We look for the share of Se replaced by S that gives PbSe (single layer) a band gap of 1.218 eV, within 0.010 eV. Each run is a PBEsol calculation in GPAW 26.7.0. Runs were possible at a fixed set of settings only. These were 0, 37.5, 50, 87.5 and 100 %.

The first run is at 50 %. It gives 1.249 eV. That is too high. One run does not show which way to go, so we try 100 %. It gives 1.501 eV. That step went the wrong way. So we try 37.5 %, on the other side. It gives 1.213 eV. That meets the target of 1.218 eV, so the search is over. Between the runs, interpolation places the exact target of 1.218 eV at around 39.2 %.